Which of 12 crystals that contain gallium reaches a formation energy of −0.1835 eV/atom, within 0.0400 eV/atom? To answer this, I computed the formation energy of one candidate at a time with PET-OMat-S in UPET. The candidates and their known mean atomic masses are shown in the table below.

| candidate | structure | mean atomic mass (u) |
|---|---|---|
| AlGa2B3N6 | P31m | 23.57 |
| Li2GaSb | Heusler | 51.34 |
| Al2GaN3 | P-3m1 | 27.62 |
| Al2GaIn4B3Sb10 | C2 | 91.65 |
| Al4GaN5 | R3m | 24.77 |
| AlGa2P2N | P3m1 | 40.40 |
| Ga3InSb3As | Cm | 95.52 |
| AlGa2Bi3 | P6_3mc | 132.23 |
| Ga4CdAs4S | R3m | 72.30 |
| Ga6As3PN2 | P1 | 58.51 |
| Al4GaSb5 | Imm2 | 78.65 |
| Ga2SbAs2P | Imm2 | 73.67 |

Within crystals that contain gallium, earlier calculations show that the formation energy mostly rises together with the mean atomic mass, such that a higher mean atomic mass means a higher formation energy. The search followed this trend. I started the search with Ga6As3PN2, whose formation energy came out as −0.2957 eV/atom. The value falls short of the target. I therefore chose a candidate with a higher mean atomic mass, namely Ga4CdAs4S (72.30 u), and obtained −0.3899 eV/atom. For Ga4CdAs4S the value moved away from the target rather than toward it. The mean atomic mass therefore does not account for everything, but I kept using it as a guide. Since the result is below the target, the next candidate was Al2GaIn4B3Sb10, with a higher mean atomic mass of 91.65 u. This gave 0.1459 eV/atom. A straight line through the last two results puts the target at a mean atomic mass of about 79.75 u. Of the remaining candidates, Al4GaSb5 comes closest, at 78.65 u, and it gave −0.1446 eV/atom. This matches the target of −0.1835 eV/atom within the tolerance, so the search ended here after four runs.